Searching crystals of space group P6_3cm for a wanted net spin moment per atom

We have 9 crystals of space group P6_3cm to choose from. We want one with a net spin moment per atom of 0.32 μB, give or take 0.04 μB. Each candidate is calculated in turn with PBE in VASP.

From earlier calculations, each candidate has a known volume per atom. The table collects them.

```json
[
  {"candidate": "Li8CoO6", "volume per atom (Å³)": 9.6},
  {"candidate": "Sc2ZnNi", "volume per atom (Å³)": 17.6},
  {"candidate": "Mg2MnCo", "volume per atom (Å³)": 16.1},
  {"candidate": "Mg2ScNi", "volume per atom (Å³)": 18.6},
  {"candidate": "Y2InFe", "volume per atom (Å³)": 23.1},
  {"candidate": "Li8CoS6", "volume per atom (Å³)": 17.8},
  {"candidate": "LuFeO3", "volume per atom (Å³)": 12.0},
  {"candidate": "Mg2MnNi", "volume per atom (Å³)": 16.3},
  {"candidate": "Mg8Fe3Sn", "volume per atom (Å³)": 19.5}
]
```

Earlier results for crystals of space group P6_3cm show that those with a larger volume per atom mostly have a smaller net spin moment per atom. We use this to guide the choice.

The first candidate is Mg8Fe3Sn. Its net spin moment per atom comes out as 0.00 μB.

Too low. The next candidate should have a smaller volume per atom. We choose Mg2MnCo, whose volume per atom is 16.1 Å³, and get 1.04 μB.

From the last two results, a straight line points to a volume per atom of roughly 18.5 Å³. We take Mg2ScNi, with 18.6 Å³, as the closest. It gives 0.00 μB.

A straight line through the last two results puts the target at a volume per atom of about 17.8 Å³. Of the crystals left, Li8CoS6 comes nearest, at 17.8 Å³. It gives 0.29 μB.

It meets the target within the tolerance. We have found our crystal.